At which pressure does the lattice parameter a of B2AsN (P-4m2) come to 2.931 Å, within a tolerance of 0.002 Å? Calculations with PBEsol, carried out in GPAW, are used to answer this. Runs were possible at 0, 3, 6 and 9 GPa only, and the discussion below is confined to these settings.

At 0 GPa, the initial calculation yields a value of 2.972 Å. At 3 GPa, the calculation gives 2.957 Å. This setting was selected because the preceding value was too high and because pressure usually shortens the lattice parameters. A linear estimate based on the last two runs places the target near 8.2 GPa. The closest setting that can be used is 9 GPa, and there the result is 2.930 Å. As this value is within the tolerance of the target, the search is concluded, having required three runs in total.